The question is which of 16 films that contain indium has a work function of 4.211 eV, within 0.080 eV. The work function was calculated for one candidate at a time, with PBE in VASP.

From earlier calculations, the mean nearest-neighbour distance is already available for all candidates:

| candidate | crystal structure | film | mean nearest-neighbour distance (Å) |
|---|---|---|---|
| Sr2In7(111) | – | 10 Å, Sr at the surface | 3.22 |
| InAuSn(11-20) | P3m1 | 3.7 Å | 2.75 |
| InNi4HgSi2(110) | – | 8 Å, In at the surface | 2.44 |
| YScIn2N4(010) | C2/m | 5.0 Å | 2.23 |
| NaIn(110) | CsCl type | 13.4 Å | 3.27 |
| In3P2N(10-10) | – | 10 Å, N at the surface | 2.59 |
| In5Bi3As2(100) | – | 12 Å, As at the surface | 2.91 |
| YIn2N3(001) | Immm | 5.0 Å | 2.35 |
| GaInN2(11-20) | R-3m | 4.8 Å | 2.16 |
| In3Sn2(110) | C2/m | 13.8 Å | 3.08 |
| In3B2P5(001) | – | 14 Å, B at the surface | 2.34 |
| InCuAu(001) | Cmcm | 6.8 Å | 2.74 |
| Lu2Ga3In3(111) | – | 10 Å, In at the surface | 2.94 |
| Sc4GaIn(11-20) | P-6m2 | 9.9 Å | 2.92 |
| La2InCu2(101) | P4/mbm | 3.5 Å | 2.75 |
| InNiCu(11-20) | P3m1 | 10.6 Å | 2.58 |

The choice of the next candidate is guided by earlier results for films that contain indium, in which a larger mean nearest-neighbour distance mostly coincided with a smaller work function.

Starting with Sr2In7(111), the result is 2.440 eV. Since the result is below the target, I chose a crystal with a smaller mean nearest-neighbour distance, namely InNi4HgSi2(110) (2.44 Å), which gave 4.479 eV. A linear estimate from the last two results points to a mean nearest-neighbour distance near 2.54 Å. The closest remaining candidate is InNiCu(11-20), at 2.58 Å, which gives 4.444 eV. Since the result is above the target, I chose a crystal with a larger mean nearest-neighbour distance, namely InAuSn(11-20) (2.75 Å), which gave 4.224 eV. This is the crystal in question, and the search ends after four runs.